Here there are 15 crystals that contain manganese, and the goal is the one whose volume per atom comes to 20.928 Å³, within 0.400 Å³. Each candidate is calculated separately with PBE, using GPAW 26.7.0.

The table below gives the mean atomic mass, which we already have for each candidate.

```
candidate          structure  mean atomic mass (u)
MnTlF3      cubic perovskite                  63.3
CaMnSe3               I4/mcm                  66.4
Mn2GaAg4Sn              R-3m                  91.2
MnBC                   P-6m2                  25.9
LaMnO3      cubic perovskite                  48.4
VMnBi2                 P-3m1                 131.0
MnPtSb          half-Heusler                 123.9
Mn2Al5                P4/mbm                  35.0
Mg2MnIn              Heusler                  54.6
VMn2PO7                   Cm                  27.6
Mn3ZnF8                 P2/m                  31.8
Mn6AlBSb                 P-6                  54.4
KMnI3               P6_3/mmc                  94.9
MgMnSn2H6               Amm2                  32.3
LiMn2Se4              spinel                  61.8
```

What guides the choice is a trend in earlier results for crystals that contain manganese: where the mean atomic mass is higher, the volume per atom is mostly larger too. The first calculation is for MgMnSn2H6, and the result is 12.135 Å³. We're below the target, so we pick CaMnSe3, whose mean atomic mass of 66.4 u is higher. That gives 22.405 Å³. Drawing a straight line through the last two points, the target should sit near a mean atomic mass of 61.5 u. The closest remaining candidate is LiMn2Se4, at 61.8 u, which gives 21.110 Å³. This is the one we wanted, and the search ends after three runs.